Finding the biaxial strain in the (0001) plane at which C (P6_3/mmc) reaches a target mean nearest-neighbour distance

Calculations with PBE in CP2K are used to find the biaxial strain in the (0001) plane at which the mean nearest-neighbour distance of C (P6_3/mmc) equals 1.569 Å to within 0.003 Å. Within this work, runs are possible at -2, -1, 0, +1 and +2 % and at no other settings.

With 0 % as the first setting, the result is 1.545 Å. It is known that stretching a crystal usually moves its atoms apart. With the present value too low, the next run therefore uses +1 %, which yields 1.558 Å. The last two runs, joined by a straight line, place the target at about +1.8 %. At +2 %, the nearest setting to that, the result is 1.568 Å. Here the tolerance is met, and the search stops after three runs in total.